At which biaxial strain in the (010) plane does the strain normal to the plane of ZnCdSn4O10 (Amm2) reach 2.0 %, to within 0.2 %? Calculations with MACE-MPA-0 in MACE 0.3.16 are used to find out. Runs are possible at -2, -1, +1 and +2 % and at no other settings.

The search starts at +1 %. The result there is -0.9 %. So far the result is too low. Given that a crystal that is stretched in a plane usually gets thinner across it, the setting on the side indicated is -1 %, and it yields 1.0 %. From the last two runs, a linear estimate places the target near -2.1 %. The run at -2 %, the nearest available, yields 2.0 %. This meets the target. The setting sought is -2 %, where the value is 2.0 %, and three runs were needed to find it.

The table below lists every run described above, in the order in which it was carried out.

| strain (%) | normal strain (%) |
|---|---|
| 1 | -0.9 |
| -1 | 1.0 |
| -2 | 2.0 |